Aim: find the number of layers at which GeS (Pnma) has a minimum direct gap of 1.355 eV (tolerance 0.020 eV). Method: rev-vdW-DF2, run in VASP 6.6.1. The available settings are 1, 2, 3 and 4 layers. No runs are possible between or beyond them.

Run 1, at 4 layers, gives 1.302 eV. A value below the target at the end of the range leaves only one direction open. The run with 2 layers comes next and gives 1.414 eV. The target lies between the results at 2 layers and 4 layers, so next run at 3 layers, between the two: 1.344 eV. This is close enough to 1.355 eV, so the search ends here, after three runs.